# Choice of strain along [001] under uniaxial stress for a target volume per atom of MgZn3Cd3O7 (Cm)

The volume per atom of MgZn3Cd3O7 (Cm) should reach 14.08 Å³, within 0.01 Å³. The strain along [001] under uniaxial stress needed for this is found by MACE-MPA-0 calculations in MACE. Results can be obtained for -1.6, -0.8, 0, +0.8 and +1.6 %, but not for intermediate or other settings.

A first run at 0 % gives 14.13 Å³. As the value is too high and stretching a crystal usually gives it more volume, the next run uses -0.8 %. The result is 14.09 Å³. This lies within the tolerance, and the search is complete.